There are 14 crystals of space group Imm2 to choose from. The target is a maximum zone-centre phonon frequency without LO shift of 337 cm⁻¹, with a tolerance of 20 cm⁻¹. The candidates are calculated one after another with PET-MAD-S 1.6 in UPET. The table below lists the bulk modulus of each candidate. These values come from earlier calculations.

| candidate | bulk modulus (GPa) |
|---|---|
| GaIn2Bi3 | 35 |
| AlIn2As2P | 63 |
| Si4GePb | 69 |
| MgBe4Se4S | 72 |
| ZnCd4Se5 | 50 |
| Al2Ga2InP5 | 76 |
| ScZr3Si4 | 122 |
| B3PN2 | 255 |
| Al2Ga2InAs5 | 64 |
| Al2Ga2InN5 | 184 |
| CdHg4Se4S | 48 |
| Cd3Te2Se | 40 |
| Ti2MoCN2 | 266 |
| Ti2NbCN2 | 259 |

The choice of candidate follows earlier results. For crystals of space group Imm2, the bulk modulus and the maximum zone-centre phonon frequency without LO shift mostly rise together.

The first candidate is MgBe4Se4S. Its maximum zone-centre phonon frequency without LO shift comes out as 593 cm⁻¹. The value lies above the target. A crystal with a lower bulk modulus is therefore next. This is GaIn2Bi3, at 35 GPa. The result is 174 cm⁻¹. The result falls short of the target. The next crystal needs a higher bulk modulus. Al2Ga2InAs5 fits this with 64 GPa. Its result is 382 cm⁻¹. From the last two results, a straight line points to a bulk modulus near 58 GPa. Among those left, AlIn2As2P has the closest value, 63 GPa. The calculation gives 377 cm⁻¹. The last result is above the target. So I looked for a lower bulk modulus. ZnCd4Se5 has a bulk modulus of 50 GPa and gives 208 cm⁻¹. After five runs, no matching crystal was found. The search rule and the earlier results set the expected bulk modulus between 50 GPa and 63 GPa. However, no untried candidate has a bulk modulus in this interval. The nearest result belongs to AlIn2As2P, with a value of 377 cm⁻¹.